This part of the data set records a search for the share of Si replaced by Sn that brings the mean nearest-neighbour distance of MgSiN2 (P3m1) to 1.79 Å, to within 0.01 Å, using calculations with MACE-MPA-0 in MACE. Runs can be carried out at 0, 25, 50, 75 and 100 % and at no other settings.

The initial run is made at 50 % and gives 1.89 Å. The result is too high, but one run cannot show which way the setting should change, so the next calculation is done at 100 %. It gives 2.07 Å.

A straight line through the last two runs reaches the target at about 22 %. The nearest available setting is 25 %, and the run there gives 1.85 Å. A linear estimate from the last two runs places the target near 5 %, so the next run is made at the nearest available setting, 0 %. It yields 1.79 Å. This meets the target of 1.79 Å within the tolerance, and the search stopped after four runs in total.

For reference, the following table gives each of these runs in the sequence in which they were performed.

```json
[
  {"share replaced (%)": 50, "mean nearest-neighbour distance (Å)": 1.89},
  {"share replaced (%)": 100, "mean nearest-neighbour distance (Å)": 2.07},
  {"share replaced (%)": 25, "mean nearest-neighbour distance (Å)": 1.85},
  {"share replaced (%)": 0, "mean nearest-neighbour distance (Å)": 1.79}
]
```